## Ti3Co2Si3 (Cmcm): finding the share of Ti replaced by Mo that gives a chosen mean nearest-neighbour distance

For Ti3Co2Si3 (Cmcm), the mean nearest-neighbour distance depends on the share of Ti replaced by Mo. Runs with PBE in the unnamed plane-wave code are used to find where it equals 2.3448 Å, within 0.0007 Å. Only the settings 0, 33.3, 66.7, 83.3 and 100 % can be computed.

A first calculation at 100 % gives 2.3335 Å.
The opening run sat at one end of the range of settings. Its value is too low. This leaves only the settings on one side. The search continues with 66.7 %, which yields 2.3452 Å.
This value is close enough to the target of 2.3448 Å. No further run is needed.
The exact target of 2.3448 Å would lie at roughly 67.8 %, by interpolation between the runs.